# Searching over the biaxial strain in the (0001) plane for a target density of states near the Fermi level in NbS2 (CdI2 type)

We wish to determine the biaxial strain in the (0001) plane that brings the density of states near the Fermi level of NbS2 (CdI2 type) to 0.664 states/eV per atom, to within 0.007 states/eV per atom. The calculations are made in ABINIT 10.8.3 with LDA. The geometry of each crystal was fixed in advance by a relaxation with PBE+D3(BJ). In the present case, a calculation can be run at 0, +1, +2 and +3 % only.

Our starting point is +1 %, which gives 0.584 states/eV per atom. The result falls short of the target. With only one point, the right direction is unknown, so a second calculation follows at +3 %. It gives 0.668 states/eV per atom. At +3 % we obtain 0.668 states/eV per atom, which is within the tolerance. The search is complete after two runs. An interpolation between the runs suggests that the value of exactly 0.664 states/eV per atom corresponds to roughly +2.90 %.